Here the question was which of 11 crystals that contain titanium reaches a transverse speed of sound of 4.00 km/s, to within 0.07 km/s. The candidates were done one after another with PBE in the unnamed code. Earlier calculations give the volume per atom for every candidate, listed here:

| candidate | volume per atom (Å³) |
|---|---|
| SrCaTi2O6 (Pmm2) | 12.3 |
| HfTi2PbO6 (P4/mmm) | 11.8 |
| TiVW2 (P2/m) | 15.5 |
| TiNiO3 (R-3) | 10.2 |
| Ti4Co4Sb3As (P-43m) | 16.5 |
| Hf3Ti2N5 (C2/m) | 11.0 |
| TiTaN2 (I4_1/amd) | 10.2 |
| TiAlCu2 (P4mm) | 13.9 |
| TiO2 (Fd-3m) | 24.6 |
| TiPN3 (Amm2) | 13.0 |
| TiMnO3 (R-3) | 11.0 |

Among crystals that contain titanium, a larger volume per atom has mostly gone with a lower transverse speed of sound in earlier results. I used that to guide the choice.

For the first run I took TiMnO3, and the result is 3.60 km/s. Since the value falls short, the next candidate is TiNiO3, whose volume per atom of 10.2 Å³ is smaller. The result is 3.97 km/s. That is close enough to 4.00 km/s, so the search stops with this crystal.